### Finding the biaxial strain in the (001) plane that gives SiGe5 (Imm2) the wanted mean nearest-neighbour distance

This entry searches for the biaxial strain in the (001) plane at which the mean nearest-neighbour distance of SiGe5 (Imm2) is 2.404 Å, allowing 0.001 Å. LDA calculations in CP2K supply the values. The setup allows runs at -0.75, 0, +0.75 and +1.5 %, with no settings in between or beyond these.

The run at +0.75 % comes out at 2.396 Å. So far the result is too low. It is known that stretching a crystal usually moves its atoms apart. That points to +1.5 % as the next setting, and it gives 2.404 Å. This meets the target of 2.404 Å within the tolerance, which ends the search.